Runs with MACE-MPA-0 in MACE are used to determine the share of Te replaced by Se at which TiWTe4 (single layer) has a mean nearest-neighbour distance of 2.59 Å, within 0.01 Å. The settings open to calculation are limited to 0, 25, 50, 75 and 100 %.

The initial calculation, at 25 %, returns 2.65 Å.

This lies above the target. To establish the direction, a second run is carried out at 75 %, which gives 2.59 Å.

As this is within the tolerance around the target, the search ends.